The ionisation energy of films with (110) faces and a search for a target value

Which of 12 films with (110) faces has an ionisation energy of 5.119 eV, within 0.060 eV? We calculate the ionisation energy with PBE in SIESTA, one candidate at a time. From earlier calculations, each candidate has a known mean nearest-neighbour distance. The table collects them.

<table>
<tr><th>candidate</th><th>crystal structure</th><th>film</th><th>mean nearest-neighbour distance (Å)</th></tr>
<tr><td>BaTe(110)</td><td>rock salt</td><td>4.9 Å</td><td>3.327</td></tr>
<tr><td>InP(110)</td><td>zinc blende</td><td>6.3 Å</td><td>2.580</td></tr>
<tr><td>InBi(110)</td><td>zinc blende</td><td>4.8 Å</td><td>2.944</td></tr>
<tr><td>AlP(110)</td><td>zinc blende</td><td>9.7 Å</td><td>2.370</td></tr>
<tr><td>Na2S(110)</td><td>antifluorite</td><td>11.6 Å</td><td>2.803</td></tr>
<tr><td>Na2Se(110)</td><td>antifluorite</td><td>4.8 Å</td><td>2.861</td></tr>
<tr><td>CdS(110)</td><td>zinc blende</td><td>14.6 Å</td><td>2.538</td></tr>
<tr><td>TiSnSe4(110)</td><td>Imma</td><td>5.3 Å</td><td>2.532</td></tr>
<tr><td>InSb(110)</td><td>zinc blende</td><td>4.7 Å</td><td>2.845</td></tr>
<tr><td>Hf3Sn3Te2S10(110)</td><td>–</td><td>8 Å, Te at the surface</td><td>2.515</td></tr>
<tr><td>SrF2(110)</td><td>fluorite</td><td>6.1 Å</td><td>2.472</td></tr>
<tr><td>AlCuTe2(110)</td><td>I-42d</td><td>8.6 Å</td><td>2.602</td></tr>
</table>

Earlier results for films with (110) faces show that those with a larger mean nearest-neighbour distance mostly have a lower ionisation energy. We use this to guide the choice. We start with AlP(110). The result is 5.570 eV. That is too high. So next we pick a crystal with a larger mean nearest-neighbour distance: TiSnSe4(110), at 2.532 Å. It gives 5.465 eV. We are above the target. So we look for a larger mean nearest-neighbour distance. AlCuTe2(110), at 2.602 Å, gives 4.916 eV. From the last two results, a straight line points to a mean nearest-neighbour distance of roughly 2.576 Å. We take InP(110), with 2.580 Å, as the closest. It gives 5.080 eV. So the search ends here, after four runs. This is the crystal we wanted.